The question is which biaxial strain in the (001) plane brings the volume per atom of NiAs2 (Pnnm) to 16.09 Å³, within 0.03 Å³. Calculations with r2SCAN in VASP 6.6.1 answer it. The available settings are -1.6, -0.8, 0, +0.8 and +1.6 %. No others can be run.

First setting: 0 %. Result: 16.24 Å³. The value so far is too high. It is known that stretching a crystal usually gives it more volume. This points to -0.8 %. The run there gave 16.10 Å³. This is close enough to 16.09 Å³. The search is complete.